Finding the biaxial strain in the (100) plane that gives VMnB4 (Pmmm) a target maximum atomic spin moment

At which biaxial strain in the (100) plane does the maximum atomic spin moment of VMnB4 (Pmmm) come to 1.821 μB, within 0.010 μB? Calculations with PBE in GPAW 26.7.0 answer this. The data set covers -2.4, -1.2, 0, +1.2 and +2.4 % and no intermediate settings.

First, at 0 %: 1.677 μB. One run cannot show the direction, and this one came out too low. The next run, at -1.2 %, gives 1.609 μB. By a linear estimate from the last two runs, the target lies at about +2.5 %. Running at +2.4 %, the nearest available setting, gives 1.827 μB. This is within the tolerance, so the search ends here.